**The biaxial strain in the (100) plane at which Cu2SeS (P3m1) attains a specified mean nearest-neighbour distance**

The mean nearest-neighbour distance of Cu2SeS (P3m1) is to be brought to 2.2886 Å, within 0.0009 Å, by adjusting the biaxial strain in the (100) plane. All runs use SevenNet-l3i5 in SevenNet. The runs were restricted to -3, -2, -1 and 0 %, and no other settings can be evaluated.

The search begins at 0 %, which gives 2.3034 Å. At this stage the result is too high. It is known that stretching a crystal usually moves its atoms apart. The search therefore moves to −1 %, where the value is 2.2959 Å. The straight line through the previous two results meets the target at about −2.0 %. Taking the nearest available setting, −2 %, the value obtained is 2.2905 Å. Moving further in the same direction, the next run is made at −3 %, with the result 2.2859 Å. No available setting meets the tolerance. The target of 2.2886 Å lies between the results for −3 % and −2 %, which are neighbouring settings, yet neither result is close enough. The nearest is −2 %, with 2.2905 Å. Linear interpolation between the two results reaches the target at about −2.4 %.